Screening crystals that contain tin for a target density

Goal: one of 8 crystals that contain tin with a density of 6.327 g/cm³, within 0.300 g/cm³. Candidates are calculated singly with PBEsol in VASP 6.6.1. Below, each candidate is listed with its mean atomic mass, which I already have.

| candidate | structure | mean atomic mass (u) |
|---|---|---|
| Cd2SnTeSe2 | P-3m1 | 104.85 |
| Ta4SnPbC4 | P3m1 | 109.78 |
| ZrTiSn2S8 | C2/m | 52.75 |
| Ni2AuSn | Cmcm | 108.27 |
| Ca3SnS | Pm-3m | 54.20 |
| GeSnC2 | P3m1 | 53.84 |
| Si8Sn3C | Cm | 49.40 |
| HfSn3O8 | Cm | 55.22 |

The choice follows what earlier results show for crystals that contain tin, namely that the density tends to rise with the mean atomic mass. First I calculate Cd2SnTeSe2 and get 6.913 g/cm³. Above the target. A crystal with a lower mean atomic mass comes next, Ca3SnS with 54.20 u, giving 3.124 g/cm³. The result is below the target. Next is HfSn3O8, with a higher mean atomic mass of 55.22 u, which gives 6.453 g/cm³. That matches the target of 6.327 g/cm³ within the tolerance, and I stop after three runs.